For CaH2CClO3 (C2/m), the aim is an in-plane stress of -3.261 GPa, within 0.300 GPa. The question is what biaxial strain in the (001) plane gets there, and r2SCAN calculations in VASP 6.6.1 answer it. Runs are possible at -2, -1, +1 and +2 %, and at no other settings.

To begin with, a calculation at +2 % yields 2.629 GPa. It is well established that more stretching needs more tensile stress. Given that the current value is too high, -1 % is the natural next choice, and it yields -1.602 GPa. The last two points, joined by a straight line, suggest about -2.2 %. Taking the nearest setting, -2 %, the result is -3.288 GPa. This lands close enough to the target of -3.261 GPa, and the search stops there.